Goal: a volume per atom of 20.01 Å³ for Au5Bi (R32), within 0.01 Å³, by tuning the share of Au replaced by Ag. Calculations: PET-OMat-S in UPET. My runs have to be done at one of 0, 40, 60, 80 and 100 %.

At 40 % the result is 19.93 Å³.

That falls short of the target. I needed a second point to see the direction and took 0 %: 19.89 Å³.

Wrong direction. Next is 60 %, on the other side, which gives 19.97 Å³.

Right direction, not far enough. Next is 100 %, further on, which gives 20.03 Å³.

A straight line through the last two runs reaches the target at about 87 %. The nearest setting available is 80 %, which gives 19.98 Å³.

I found no setting that works. Between the adjacent settings 80 % and 100 % the result passes through 20.01 Å³, but neither run is within tolerance. The nearer one is 100 % at 20.03 Å³. Drawing a straight line between the two results, I would expect the target at roughly 92 %.

Below is each run I described above, listed in the order of running.

```
share replaced (%)  volume per atom (Å³)
40                                 19.93
0                                  19.89
60                                 19.97
100                                20.03
80                                 19.98
```